# Finding a target volume per atom among crystals that contain gallium

I am searching 13 crystals that contain gallium for a volume per atom of 19.8 Å³, within 0.6 Å³, calculating one candidate at a time with SevenNet-l3i5+D3(BJ) in SevenNet. The table below gives the mean atomic mass of each candidate, which I already had.

```
candidate    structure  mean atomic mass (u)
AlGaIn2S6           R3                  51.9
Ga4TeSe3          P3m1                  80.4
YGaO3              R32                  41.3
GaAgSe2          I-42d                  83.9
Al4GaAs4P          I-4                  50.8
GaIn3Se3S           Pm                  85.4
GaAlN2              Cm                  31.2
GaP           wurtzite                  50.3
GaInSe2             Pm                  85.6
Ga3In2SbAs4        R3m                  86.0
GaIn7Se8            Cm                  94.1
Ga3In2N5           R3m                  50.9
Mg2Ga2O5        P2_1/m                  29.8
```

For crystals that contain gallium, earlier results suggest that when the mean atomic mass is higher, the volume per atom is mostly larger as well. That guides my next pick.

I started with YGaO3 and got 12.2 Å³.

The result is below the target, so I picked AlGaIn2S6, with a higher mean atomic mass of 51.9 u. Result: 19.8 Å³.

Close enough to 19.8 Å³. This is the one.